**A search of crystals of two elements for a prescribed maximum zone-centre phonon frequency without LO shift**

The aim is to identify, among 9 crystals of two elements, a crystal with a maximum zone-centre phonon frequency without LO shift within 20.0 cm⁻¹ of 222.7 cm⁻¹. The maximum zone-centre phonon frequency without LO shift is obtained with optB88-vdW in CP2K for a single candidate at a time. Earlier calculations provide the volume per atom for every candidate. These values are given in the following table.

```
candidate          volume per atom (Å³)
CrSi2 (P6_222)                    12.00
GeO2 (rutile)                      9.79
ReTe2 (P6_3/mmc)                  27.81
InRh (CsCl type)                  17.20
NbW (Cmmm)                        17.02
Si5Ge3 (Cmm2)                     21.64
VN (WC type)                       8.66
GeS2 (Pa-3)                       19.05
HfTe2 (CdI2 type)                 31.75
```

The selection is guided by a trend found earlier for crystals of two elements: those with a larger volume per atom tend to have a lower maximum zone-centre phonon frequency without LO shift.

The search begins with Si5Ge3. Its maximum zone-centre phonon frequency without LO shift is calculated to be 473.9 cm⁻¹.

Since the value is too high, HfTe2 is calculated next, its volume per atom (31.75 Å³) being larger. The result is 164.9 cm⁻¹.

A straight line through the last two results places the target at a volume per atom of about 29.86 Å³. Of the remaining candidates, ReTe2 comes nearest (27.81 Å³), and it gives 213.5 cm⁻¹.

Its value lies within the tolerance, and this crystal is accordingly the one that was sought. The search required three runs.